Finding the biaxial strain in the (11-20) plane that gives Si2PbC3 (P6_3mc) a desired volume per atom

We want to find the biaxial strain in the (11-20) plane at which Si2PbC3 (P6_3mc) has a volume per atom of 12.483 Å³, to within 0.060 Å³, using PET-OMat-S calculations in UPET. Calculations are available only at the following settings: -3, -1.5, 0, +1.5 and +3 %.

Starting at +3 %, the result is 13.625 Å³.

With the result too high, we can rely on a simple physical fact: stretching a crystal usually gives it more volume. The setting that this suggests next is 0 %, and it gives 12.989 Å³.

From a linear estimate based on the last two runs, the target should be reached near −2.4 %. The closest setting we can use is −3 %, and it yields 12.442 Å³.

That is close enough to the target of 12.483 Å³, and the search stops.